Finding the strain along [110] under uniaxial stress that gives ZnSe (zinc blende) the wanted phonon-limited hole mobility at 300 K

At which strain along [110] under uniaxial stress does the phonon-limited hole mobility at 300 K of ZnSe (zinc blende) come to 67.96 cm²/(V s), within 1.00 cm²/(V s)? Calculations with r2SCAN in VASP 6.6.1 answer this. Mobilities combine HSE06 bands (VASP) with GGA electron–phonon couplings (Quantum ESPRESSO). The settings that can be run are 0, +1.5, +3 and +4.5 %, and nothing in between.

We start at +4.5 % and obtain 88.84 cm²/(V s).

Since the starting setting was an extreme one and its result came out too high, the search can only move in one direction. Trying +3 % gives 84.02 cm²/(V s).

Right direction, but not far enough yet. A run at 0 % gives 68.30 cm²/(V s).

The target of 67.96 cm²/(V s) is now met within the tolerance, and the search is complete.